This search looks for the biaxial strain in the (11-20) plane that brings the density of LaGa2 (P6/mmm) to 7.00 g/cm³ within 0.02 g/cm³. All runs use PBEsol in CP2K. The available settings were limited to -3.6, -2.4, -1.2 and 0 %.

With the setting at 0 %, the first result is 6.63 g/cm³. With the value too low, the choice of the next setting follows from the fact that stretching a crystal usually lowers its density. It is -1.2 %, with a result of 6.76 g/cm³. According to a straight line through the two latest runs, the target should be met near -3.4 %. The nearest setting, -3.6 %, gives 7.01 g/cm³. This is within the tolerance, and the search ends after three runs.